At which pressure does the band gap of AlBN2 (Pmm2) reach 2.417 eV, within 0.006 eV? We answered this with calculations using rev-vdW-DF2 in Quantum ESPRESSO 7.5. Calculations are available only at 0, 1.5, 3 and 4.5 GPa, so the answer is limited to these settings.

The search began at 0 GPa, where the value is 2.373 eV. With the first run at an extreme setting giving too low a value, there was only one way to go, and 1.5 GPa was run next, giving 2.420 eV. With this the target of 2.417 eV is met within the tolerance, and the search is complete. By interpolation between the runs, 2.417 eV itself corresponds to about 1.40 GPa.